### Matching a target density within crystals of space group I4/mmm

Our aim is a crystal with a density of 5.10 g/cm³, within 0.30 g/cm³, among 14 crystals of space group I4/mmm. We calculate candidates one after the other with PBE in the unnamed code.

Each candidate comes with a known mean atomic mass, listed below.

```
candidate	mean atomic mass (u)
BiAs2O2	78.2
BeBr3	62.2
AgPb2	174.1
Hf2SiO6	53.5
Rb3NaO2	51.9
Sn3H	89.3
Zr2F	67.1
Bi2O	144.7
Pd2Re	133.0
FeNi3	58.0
Zn2Tl2Ag	129.5
Ge2Sb3Se	98.3
NbC3	32.2
TlPb2	206.3
```

The choice follows a trend from earlier results for crystals of space group I4/mmm: where the mean atomic mass is higher, the density is mostly higher. We start with Ge2Sb3Se, which gives 5.68 g/cm³. We are above the target and move to a lower mean atomic mass: Sn3H, at 89.3 u, yields 6.43 g/cm³. The result for Sn3H moves away from the target, against the rule of thumb, so mean atomic mass does not decide everything. We continue the search. To bring the value down, we take Zr2F, a crystal with a lower mean atomic mass of 67.1 u. The result is 5.16 g/cm³. This is the crystal in question, and the search ends after three runs.